The question is at what thickness of a film with (010) faces the minimum direct gap of Zn4SeS3 (Cm) equals 2.461 eV, give or take 0.020 eV. Each run is an LDA calculation in SIESTA 5.4.2. The geometries used here had been relaxed with PBE first. Only a fixed set of settings can be run here: 3.9, 5.9, 7.8 and 9.8 Å.

The first run, at 9.8 Å, gives 2.284 eV. We started at the end of the range, and the result came out too low. That leaves settings on one side only. Next is 7.8 Å, which gives 2.422 eV. The direction is right but the step was too short. Going further, to 5.9 Å, gives 2.470 eV. Good enough. The search is finished.